# Selecting among crystals that contain calcium by band gap

Which of 12 crystals that contain calcium reaches a band gap of 3.9 eV, to within 0.1 eV? Candidates are calculated in turn with revPBE in GPAW. All structures were first relaxed with PBEsol and then used for these calculations. Known values of mean atomic mass for the candidates are as follows.

```
candidate	structure	mean atomic mass (u)
CaCN2	R-3m	20.03
CaLiNbSnO6	F-43m	35.46
Ba2Ca2HgPd3O8	P4/mmm	62.67
CaZn5	P6/mmm	61.16
CaLiHfNbO6	F-43m	41.44
Ca3Y3Sn2	Pmmm	78.05
SrCaSn2O6	I-42m	46.11
CaLiNbPbO6	F-43m	44.31
CaY2Te4	P2/m	104.04
KCaNbSnO6	F-43m	38.68
CaH2	Pnma	14.03
Ba2SrCaZr4O12	I4/mmm	47.96
```

The choice is guided by earlier results for crystals that contain calcium: in these, a higher mean atomic mass mostly comes with a smaller band gap.

CaLiHfNbO6 comes first and gives 2.6 eV. Since the result falls short of the target, the next choice is CaCN2, whose mean atomic mass of 20.03 u is lower. It yields 3.9 eV. This is the crystal that matches 3.9 eV, found after two runs.